Finding which of the 15 elemental crystals has a product of resistivity and mean free path of 9.49 ×10⁻¹⁶ Ω m², within 0.30 ×10⁻¹⁶ Ω m², meant calculating the candidates one after the other, which I did with r2SCAN in the unnamed plane-wave code. Each candidate's volume per atom was already available from earlier calculations, and the table below lists them.

| candidate | volume per atom (Å³) |
|---|---|
| Sn (hcp) | 27.0 |
| Ti (hcp) | 17.3 |
| Hf (fcc) | 22.4 |
| Cu (fcc) | 11.4 |
| Rh (fcc) | 13.7 |
| Au (R-3m) | 17.6 |
| Al (hcp) | 16.0 |
| In (Cmce) | 28.9 |
| Sc (hcp) | 24.9 |
| Ag (fcc) | 17.3 |
| Li (bcc) | 21.0 |
| Zr (bcc) | 22.9 |
| Re (bcc) | 14.8 |
| Tc (hcp) | 14.2 |
| Au (fcc) | 17.5 |

Among elemental crystals, a larger volume per atom has mostly gone with a larger product of resistivity and mean free path in earlier results, which helped decide which candidate to try.

My first choice was Tc, and its product of resistivity and mean free path turned out to be 4.88 ×10⁻¹⁶ Ω m². The value fell short, so I went on to Au (R-3m), whose volume per atom of 17.6 Å³ is larger. It came out at 8.56 ×10⁻¹⁶ Ω m². To bring the value up, the next candidate needed a larger volume per atom, so I took Li (21.0 Å³), which gave 9.69 ×10⁻¹⁶ Ω m². That matches 9.49 ×10⁻¹⁶ Ω m², so this crystal is the one the search was after.